For Ir (fcc), we look for the pressure that brings the lattice parameter a to 3.8148 Å, allowing a deviation of 0.0010 Å, and we do so by running PBEsol calculations in the unnamed plane-wave code. Here the choice is limited: a run can be performed at 0, 2.5, 5 and 7.5 GPa, and at no other setting.

We begin at 0 GPa, where the calculation yields 3.8301 Å.

To correct a value that is too high, we use the fact that pressure usually shortens the lattice parameters. It points to 2.5 GPa as the next setting, for which we find 3.8220 Å.

By a linear estimate from the last two runs, the target should lie at about 4.7 GPa. The run at 5 GPa, the nearest setting available, gives 3.8142 Å.

That falls within the tolerance, so no further runs are needed, and the search is complete after three runs.